For MgCo2O4 (Pmmn), we want a density of 5.401 g/cm³ (within 0.020 g/cm³) and ask which biaxial strain in the (100) plane gives it. Calculations with PET-OMAD-S in UPET were used to find out. Only the settings -3.6, -2.4, -1.2 and 0 % were possible for the runs.

We started at 0 % and got 5.184 g/cm³.
So far the value is too low. We know that stretching a crystal usually lowers its density, so the next step was -2.4 %, which gave 5.366 g/cm³.
We moved in the right direction, just not far enough. Going on to -3.6 % gives 5.457 g/cm³.
So the search ends without a match. The results for the neighbouring settings -3.6 % and -2.4 % bracket 5.401 g/cm³, but both are outside the tolerance. We report -2.4 %, which is closest with 5.366 g/cm³. A straight-line estimate between the two gives about -2.9 %.

Below is a table of all the runs mentioned above, kept in the order in which they were run.

| strain (%) | density (g/cm³) |
|---|---|
| 0 | 5.184 |
| -2.4 | 5.366 |
| -3.6 | 5.457 |